**Finding the right biaxial strain in the (100) plane for a chosen band gap in K3TaNb2O9 (Amm2)**

The aim is to find the biaxial strain in the (100) plane that gives K3TaNb2O9 (Amm2) a band gap of 2.231 eV, within 0.040 eV. This is worked out with a series of calculations using PBEsol in SIESTA. The crystal structures were relaxed beforehand with r2SCAN, a different method from the one used for these values. Only 0, +1.5, +3 and +4.5 % are available as settings for the runs.

At 0 %, the first calculation comes out at 1.891 eV. The opening run sat at one end of the range of settings, and its value was too low. With only one direction left to explore, we move to +3 %, which produces 2.336 eV.

The target lies between the results at 0 % and +3 %, so the next run is at +1.5 %, in between. It gives 2.114 eV. The target of 2.231 eV turns out to lie in a gap between two neighbouring settings, +1.5 % and +3 %. Neither result is within the tolerance, so no setting qualifies. The closer one is +3 %, with 2.336 eV, and a straight-line estimate between them places the target at about +2.3 %.